### Identifying a crystal with a given Debye temperature among crystals of three elements

The aim was to find, among 15 crystals of three elements, a crystal whose Debye temperature equals 465.2 K to within 20.0 K. Each candidate was calculated in turn using MACE-MPA-0 in MACE.

Prior calculations have established the volume per atom of all the candidates, and we summarise them as follows.

| candidate | volume per atom (Å³) |
|---|---|
| CuAuSn2 (P-3m1) | 21.6 |
| CaZn3O4 (I-42m) | 13.6 |
| NaLiS2 (P3m1) | 19.9 |
| La3MgO (Pm-3m) | 26.5 |
| Cu2GeO2 (C2/c) | 13.3 |
| NiIrW2 (Pmm2) | 14.3 |
| Ge3PbO8 (C2/m) | 10.9 |
| GePb3C2 (P3m1) | 22.7 |
| TaCrN2 (Imm2) | 9.7 |
| MnFe4Co3 (Cmm2) | 11.6 |
| Mg3Cu4O7 (R3m) | 11.9 |
| Ti2AlCu (Pmmm) | 15.2 |
| Li2SnN2 (P-3m1) | 10.4 |
| Cd3Te2S (I-4m2) | 32.9 |
| CoPdSi2 (P2_1) | 12.4 |

Earlier data for crystals of three elements suggest that the volume per atom and the Debye temperature vary in opposite directions: where the volume per atom is larger, the Debye temperature is mostly lower. The choice of candidates followed this pattern.

We began with La3MgO, for which the Debye temperature was calculated to be 244.0 K.

The result lies below the target. The next candidate, NiIrW2, has a smaller volume per atom (14.3 Å³) and gave 352.2 K.

With the result below the target, the search moved to TaCrN2, whose volume per atom is smaller at 9.7 Å³, and obtained 529.1 K.

A linear estimate based on the two latest results puts the target near a volume per atom of 11.4 Å³. The nearest remaining candidate is MnFe4Co3, with 11.6 Å³, which yielded 453.0 K.

This crystal thus satisfies the target of 465.2 K and concludes the search.